**Band gap of crystals that contain arsenic: search for a target value**

Calculations with AM05 in VASP 6.6.1 were made, one candidate at a time, to find which of 8 crystals that contain arsenic had a band gap of 1.02 eV within 0.05 eV.

For each candidate the mean nearest-neighbour distance was known from earlier calculations, as listed in the following table.

| candidate | mean nearest-neighbour distance (Å) |
|---|---|
| Nb2AsP (Cm) | 2.540 |
| Al2GaSb2As (P3m1) | 2.561 |
| AlAs (zinc blende) | 2.463 |
| Al2InAs3 (I-4m2) | 2.496 |
| TiAs (rock salt) | 2.559 |
| AlGaInAs3 (C222_1) | 2.495 |
| GeAsO3 (Fm-3m) | 2.038 |
| Ga3AsP2 (P3m1) | 2.369 |

The candidates were ordered using earlier results for crystals that contain arsenic: in those, a larger mean nearest-neighbour distance mostly meant a smaller band gap.

The first candidate was Ga3AsP2, with a band gap of 1.24 eV. The value was above the target. A larger mean nearest-neighbour distance was needed, and AlAs, at 2.463 Å, gave 1.41 eV. With AlAs, the result moved away from the target despite its mean nearest-neighbour distance. The rule of thumb did not hold here, and the search went on. Since the value exceeded the target, Al2GaSb2As, with its larger mean nearest-neighbour distance of 2.561 Å, was taken next, giving 0.41 eV. A linear estimate from the last two results pointed to a mean nearest-neighbour distance of about 2.501 Å. The nearest remaining candidate was Al2InAs3 (2.496 Å), which gave 1.02 eV. This one fell within the tolerance and was taken as the result of the search for 1.02 eV.